Target: a band gap of 0.25 eV, within 0.04 eV. The candidates are 9 crystals that contain indium. We run LDA calculations in CP2K, one crystal after another.

Earlier calculations give the mean nearest-neighbour distance of each candidate. The table below lists them.

```
candidate     structure  mean nearest-neighbour distance (Å)
InGe              I-4m2                                2.797
CsKInAgBr6        F-43m                                2.896
TiInP2           P4/mmm                                2.556
In4SbAs2P          Pmm2                                2.599
Sc2AlIn3N6         P2/m                                2.182
In4TeSeS2          P3m1                                2.617
In3AsP2            Imm2                                2.542
LaIn4Bi3O12          Pm                                2.175
AlGaIn2As2P2       Pmm2                                2.433
```

We pick candidates using earlier results for crystals that contain indium. In that group, a larger mean nearest-neighbour distance mostly means a smaller band gap.

The search begins with In4SbAs2P, which gives 0.00 eV.

Since the value is too low, we look for a smaller mean nearest-neighbour distance. In3AsP2 has 2.542 Å. It gives 0.17 eV.

This is too low. So we pick a crystal with a smaller mean nearest-neighbour distance: AlGaIn2As2P2, at 2.433 Å. It gives 0.64 eV.

The mean nearest-neighbour distance range left open by the search is 2.433 Å to 2.542 Å. This range follows from the results so far and the rule used to pick candidates. There are no untried candidates inside it. The search therefore ends here, after three runs. Of the crystals tried, In3AsP2 came closest with 0.17 eV.